### Tuning the lattice parameter a of Sb4Se3S3 (P2_1/m) by means of the share of Se replaced by Te

This workflow searches for the share of Se replaced by Te that brings the lattice parameter a of Sb4Se3S3 (P2_1/m) to 11.44 Å (tolerance 0.01 Å). Each run is a MACE-MPA-0+D3(BJ) calculation in MACE. The permitted settings are fixed at 0, 16.7, 66.7, 83.3 and 100 %, and no other values can be requested.

We start at 66.7 %, which gives 11.39 Å. Since the value is too low and one run gives no sense of direction, 0 % is tried next. The result is 11.22 Å. A linear estimate from the last two results puts the target at roughly 86 %, so the next run is at 83.3 %. It gives 11.43 Å. This meets the target of 11.44 Å within the tolerance, which concludes the search.

A complete list of the runs, in chronological order, is given below.

| share replaced (%) | a (Å) |
|---|---|
| 66.7 | 11.39 |
| 0 | 11.22 |
| 83.3 | 11.43 |